Problem: at which biaxial strain in the (001) plane does the mean nearest-neighbour distance of Si5Sn2Pb (Pm) reach 2.475 Å, to within 0.001 Å? We answer this with GFN1-xTB calculations in tblite. Keep in mind that calculations are available only at 0, +1.2, +2.4 and +3.6 %, so the answer has to be one of these settings.

The first run, at +2.4 %, gives 2.484 Å. So far the result is too high. Recall that stretching a crystal usually moves its atoms apart. Following that, we try 0 % next and obtain 2.467 Å.

Fitting a straight line to the last two results suggests +1.1 %. Rounding to the nearest available setting, we run +1.2 % and get 2.476 Å. The result lies within the tolerance, and we are done.